Dependence of the lattice parameter c of In2O3 (R-3c) on the share of In replaced by Au and choice of a working point

The aim of this experiment is to find the share of In replaced by Au at which In2O3 (R-3c) has a lattice parameter c of 14.5692 Å, with a tolerance of 0.0004 Å. The runs use HSE06 in the unnamed plane-wave code. Within this protocol, a run can be made at each of 0, 3.57, 6.25 and 25 %, and at no setting outside this list.

At 25 %, the starting point, the calculation gives 14.5942 Å. The value obtained at the extreme setting used first is too high. This leaves only the settings on one side to be examined, beginning with 3.57 %, for which the calculation gives 14.5690 Å. This value satisfies the tolerance, so the protocol stops at this point.